The question is which of 10 crystals that contain beryllium has a minimum direct gap of 3.283 eV, within 0.100 eV. The minimum direct gap is calculated with PBE in FLEUR MaX-R8.1, one candidate at a time. Atomic positions and cells were taken from a prior relaxation with PBEsol.

The mean atomic mass of every candidate is already known and is listed below.

```
candidate	mean atomic mass (u)
Zn2BeSeS2 (P3m1)	47.1
ZnBe3O4 (I-42m)	19.6
BeS (NiAs type)	20.5
Zn3BeO4 (I-42m)	33.6
BeH2 (rutile)	3.7
ZnBeS2 (P3m1)	34.6
BeO (zinc blende)	12.5
Zn3BeS4 (P3m1)	41.7
ZnBeSe2 (R3m)	58.1
BeCd2HgTe4 (Pmm2)	118.1
```

Earlier results for crystals that contain beryllium point to a tendency for the minimum direct gap to be smaller when the mean atomic mass is higher, and the search makes use of this.

Starting with ZnBeSe2, the calculation gives 2.363 eV.

Since the result lies below the target, the next candidate should have a lower mean atomic mass. The crystal Zn3BeS4, with 41.7 u, gives 2.684 eV.

A linear estimate through the previous two points places the target at a mean atomic mass near 11.1 u. Of the untried candidates, BeO with 12.5 u lies closest and comes out at 7.664 eV.

A straight line through the last two results puts the target at a mean atomic mass of about 38.2 u. Of the candidates left, ZnBeS2 comes nearest, at 34.6 u, and gives 3.307 eV.

This result lies within the tolerance, and the crystal is the one sought.